The aim is a substitution energy of 5.435 eV, within 0.200 eV, among 11 antimony-doped crystals. Each candidate gets its own PBEsol calculation in the unnamed plane-wave code. Known changes in volume per atom of the candidates, taken from earlier calculations:

```
candidate    crystal structure                      defect  change in volume (%)
Al4C3                     R-3m  Sb-doped, cell of 63 atoms                  3.84
TiTaNb2N4                 P3m1  Sb-doped, cell of 32 atoms                  2.08
Re3MoTe4S4                 R3m  Sb-doped, cell of 48 atoms                  3.06
Mn2Ge                 P6_3/mmc  Sb-doped, cell of 36 atoms                  1.52
Sc2BiP                P6_3/mmc  Sb-doped, cell of 32 atoms                 -0.39
Zr5Ge3                P6_3/mcm  Sb-doped, cell of 32 atoms                  1.13
PbO2                      Pbcn  Sb-doped, cell of 24 atoms                 -0.56
In2Si2O7                 Fd-3m  Sb-doped, cell of 44 atoms                  4.19
Ge7Sn                      R3m  Sb-doped, cell of 32 atoms                  2.17
Zn3Cd2Te2S3                R3m  Sb-doped, cell of 40 atoms                 -0.25
Si6GeC5                     Cm  Sb-doped, cell of 48 atoms                  0.93
```

Previous data on antimony-doped crystals link a larger change in volume per atom to a higher substitution energy in most cases, and that steers which candidate comes next. For Sb-doped Mn2Ge, the first candidate, the calculated substitution energy is 1.002 eV. Since this falls short, a candidate with a larger change in volume per atom is chosen: Sb-doped In2Si2O7 (4.19 %), which returns 5.569 eV. Found it. This crystal meets the tolerance after two runs.